Share of Nb replaced by W as a handle on the lattice parameter c of NbSb2 (C2/m)

At which share of Nb replaced by W does the lattice parameter c of NbSb2 (C2/m) reach 8.426 Å, to within 0.005 Å? We answer this with PBE calculations in CP2K. We can run the calculations at 0, 8.33, 16.67 and 25 %, and at no other settings.

Starting at 25 %, we get 8.388 Å. Starting from an extreme setting gave a value that is too low. That leaves settings on one side only, and the next run, with 8.33 %, gives 8.437 Å. Since the target falls between the runs at 8.33 % and 25 %, the next run is at 16.67 %, in between. The result is 8.412 Å. Between 8.33 % and 16.67 % the result crosses the target of 8.426 Å, yet neither setting is close enough. The best we can offer is 8.33 %, which gives 8.437 Å. Interpolating linearly between the two gives an estimate of about 12.0 %.